Determination of the biaxial strain in the (001) plane at which MnFeNi6 (P4/mmm) attains a prescribed density

It is asked at which biaxial strain in the (001) plane the density of MnFeNi6 (P4/mmm) reaches 8.62 g/cm³, within 0.01 g/cm³. The question is answered by calculations with PET-OMat-S in UPET. The settings open to calculation are restricted to -0.5, 0, +0.5 and +1 %.

The search is begun at -0.5 %, where 8.66 g/cm³ is obtained. Because the current result is too high and stretching a crystal usually lowers its density, the search proceeds to +0.5 %. The value found there is 8.58 g/cm³. If the last two runs are joined by a straight line, the target is reached at about 0.00 %. The nearest setting that can be used is 0 %, where the value is 8.62 g/cm³. The deviation from the target of 8.62 g/cm³ is within the tolerance, so the search stops here, after three runs in all.